The question here is which biaxial strain in the (010) plane gives Si5Ge2SnC4 (Cm) a density of 4.21 g/cm³, within 0.01 g/cm³. It is answered by a series of SevenNet-l3i5 calculations in SevenNet. Calculations are available only at the settings 0, +0.75, +1.5 and +2.25 %.

The search begins at +0.75 %, where the result is 4.25 g/cm³.

It is established that stretching a crystal usually lowers its density. Since the value so far is too high, the search moved to +1.5 %, where the calculation gave 4.21 g/cm³.

That result is within the tolerance, and the search is complete after two runs.